The aim of this numerical experiment is to find, among 14 point defects in crystals that contain indium, one whose substitution energy is 3.7 eV within 0.3 eV. The substitution energy is calculated with PBE in Quantum ESPRESSO 7.5, one candidate at a time. Values of the change in volume per atom from earlier calculations are available for all candidates and are listed below.

| candidate | crystal structure | defect | change in volume (%) |
|---|---|---|---|
| InAgS2 | I-42d | Mg-doped, cell of 32 atoms | 0.69 |
| Ga3InN4 | P-43m | Zn-doped, cell of 32 atoms | -1.78 |
| Al3InO6 | R3 | Si-doped, cell of 40 atoms | 0.51 |
| Sc2GaInN4 | I4/mmm | Ti-doped, cell of 32 atoms | 1.03 |
| Ga2InN3 | P3m1 | Al-doped, cell of 36 atoms | -2.49 |
| Sc2InN3 | P-3m1 | O-doped, cell of 24 atoms | -0.03 |
| YIn3N4 | Pm-3m | Se-doped, cell of 32 atoms | 5.72 |
| In | I-43m | Pb-doped, cell of 29 atoms | 0.33 |
| AlInCu2O4 | P-3m1 | Pb-doped, cell of 32 atoms | 7.28 |
| GaInO3 | P6_3/mmc | Cd-doped, cell of 30 atoms | 3.26 |
| GaInP2 | P-4m2 | Sn-doped, cell of 32 atoms | 0.99 |
| CaIn2 | P6_3/mmc | Sc-doped, cell of 36 atoms | -1.19 |
| InAu | P4/mmm | Hg-doped, cell of 32 atoms | 1.32 |
| AlGaIn2O6 | R3 | Cd-doped, cell of 40 atoms | 4.65 |

For point defects in crystals that contain indium, earlier results indicate that a larger change in volume per atom mostly comes with a higher substitution energy, so the next candidate is picked accordingly.

We begin with Pb-doped In, and the calculation gives 0.0 eV. This is too low, so the next candidate should have a larger change in volume per atom. We choose Cd-doped GaInO3, whose change in volume per atom is 3.26 %, and obtain 3.7 eV. This lies within the tolerance around the target of 3.7 eV, so this crystal is the one sought, found after two runs.